**Finding the strain along [010] under uniaxial stress at which ScNbFe2Mo2 (Imm2) reaches a given transverse strain**

At which strain along [010] under uniaxial stress does the transverse strain of ScNbFe2Mo2 (Imm2) reach 0.146 %, within 0.030 %? PBE calculations in SIESTA 5.4.2 answer this. Calculations are available only at the following settings: -1, -0.5, +0.5 and +1 %.

At −1 %, the first run yields 0.314 %.

Because a crystal that is stretched in one direction usually shrinks across it and the value so far is too high, −0.5 % is the setting to try next. It gives 0.137 %.

The target of 0.146 % is thus met within the tolerance, and the search stops here.